# Screening films that contain oxygen by electron affinity

Search across 8 films that contain oxygen. Target electron affinity: 3.5 eV ± 0.1 eV. Each candidate is run with BLYP in SIESTA 5.4.2. Before this step, each structure was relaxed with r2SCAN. For each candidate, band gap is already known from earlier calculations:

```
candidate    crystal structure    film  band gap (eV)
Au2O3(010)                Fdd2  12.8 Å          0.271
LuVO4(110)            I4_1/amd  10.0 Å          2.712
In2O3(010)                Pbcn   5.5 Å          0.664
TiO2(010)                 Pbca  13.8 Å          2.297
NaNO2(010)                Imm2  10.8 Å          1.975
Ta2O5(010)                Cmmm  19.5 Å          0.902
LaClO(101)              P4/nmm  14.2 Å          3.986
TaInO4(001)               P2/c  10.3 Å          2.681
```

Guide for the selection: in earlier results for films that contain oxygen, band gaps and electron affinities mostly move in opposite directions.

Starting point Au2O3(010), result 6.1 eV. The result is above target, so LuVO4(110), with a larger band gap of 2.712 eV, is next. It gives 4.5 eV. Result too high. Next candidate LaClO(101), band gap 3.986 eV, larger than before. Result 1.9 eV. After three runs, the search stops here. The trend in the results and the search rule place the wanted band gap between 2.712 eV and 3.986 eV, and no untried crystal has a value there. The nearest was LuVO4(110)'s, at 4.5 eV.